Which of these 11 crystals that contain palladium has a volume per atom of 14.768 Å³, give or take 0.300 Å³? We work through them one by one with PET-OMat-S runs in UPET 0.3.1. We already have the mean atomic mass for all candidates, listed here:

```
candidate  structure  mean atomic mass (u)
NiPdSiGe      Pmc2_1                 66.46
VPd3          I4/mmm                 92.55
PdPtTe4        P-3m1                135.32
Pd3PtSi4        P4mm                 78.34
CoPd       CsCl type                 82.68
TiPdGe        P4/nmm                 75.64
PdPt3Se8         R-3                110.29
PdTeSe          P3m1                104.33
Pd2SiGe       P2_1/m                 78.39
InCuAgPd        P3m1                 98.16
ZnPd4Pb        P-6m2                116.38
```

For crystals that contain palladium, past results show mean atomic mass and volume per atom mostly rising together: a higher mean atomic mass, a larger volume per atom. That steers the search.

CoPd goes first and gives 13.426 Å³. That falls short. Trying a higher mean atomic mass with InCuAgPd (98.16 u) gives 17.251 Å³. Going by a linear estimate, the target sits at a mean atomic mass of about 88.11 u. We ran VPd3 (92.55 u), the closest left, and got 14.618 Å³. That settles it: this is the crystal we were looking for.